We sought, among 10 crystals of three elements, one with a volume per atom of 21.2 Å³, within 0.4 Å³. The volume per atom was calculated for one candidate at a time, using PBE in the unnamed code. Already known for all candidates, the mean atomic mass is shown below.

```
candidate,mean atomic mass (u)
MgCd2S3 (P-3m1),58
MgIn2O4 (I-4),45
Cd2BiO2 (P4mm),93
Ba2SnF6 (Fm-3m),56
CdSn2O3 (Cmmm),66
Y3ScO6 (R3m),41
HfBeP2 (P6/mmm),62
GeBP2 (P6_3/mmc),36
Mn2AlCu3 (P6/mmm),55
SnBi3O (P6/mmm),152
```

In earlier results for crystals of three elements, those with a higher mean atomic mass were mostly found to have a larger volume per atom, and the candidates were selected accordingly.

We began with MgCd2S3, whose volume per atom comes out as 19.8 Å³. With the value below the target, we turned to CdSn2O3, whose mean atomic mass is higher at 66 u, giving 20.9 Å³. This value for CdSn2O3, 20.9 Å³, meets the target, completing the search.